## The biaxial strain in the (10-10) plane required for a chosen density in Ba2LaTaO6 (R-3)

The density of Ba2LaTaO6 (R-3) depends on the biaxial strain in the (10-10) plane. We seek the setting that gives 7.05 g/cm³, within 0.02 g/cm³, using calculations with HSE06 in the unnamed code. The search is restricted to the settings at which runs can be performed, namely -2.4, -1.2, 0, +1.2 and +2.4 %.

A first calculation at 0 % gives a value of 7.12 g/cm³. We know from physics that stretching a crystal usually lowers its density. With the present value too high, the appropriate next setting is +2.4 %, and the calculation there gives 6.99 g/cm³.

From a linear estimate based on the last two runs, the target should be reached at about +1.3 %. The run at +1.2 %, the nearest possible setting, gives 7.05 g/cm³. The result is within the tolerance, so the target of 7.05 g/cm³ is met and no further runs are needed.